Screening sheets that contain hafnium by ionisation energy

Calculations with HSE06@PBE in GPAW are run on one candidate at a time to find which of 11 sheets that contain hafnium has an ionisation energy of 6.399 eV, within 0.050 eV. The calculations start from crystal structures that had previously been relaxed with PBE+D3(BJ). Earlier calculations supply the band gap of the candidates, and the table below gathers these values.

```
candidate           form  band gap (eV)
ZrHfO4      single layer           6.43
Zr2HfSe6    single layer           1.22
ZrHf3Se7S   single layer           1.31
ZrHf3Se4S4  single layer           1.54
ZrHf2Se4S2  single layer           1.43
HfSn3Se8        2 layers           0.81
Hf4Se3S5        3 layers           1.56
ZrHfSeS3    single layer           1.71
Hf2SnS6         2 layers           1.93
ZrHf2Se6        3 layers           1.09
Hf2Se3S         3 layers           1.28
```

In earlier results for sheets that contain hafnium, a higher ionisation energy mostly appears together with a larger band gap, and the search used this relation to decide which candidates to calculate. A first calculation, for ZrHfO4, returns 9.063 eV. Since the value lies above the target, the search moves to a smaller band gap and takes Hf2SnS6 (1.93 eV), which yields 7.102 eV. To bring the value down, the search turns to HfSn3Se8, which has a smaller band gap of 0.81 eV. Its result is 6.417 eV. This crystal is the one that was looked for, and the search stopped here.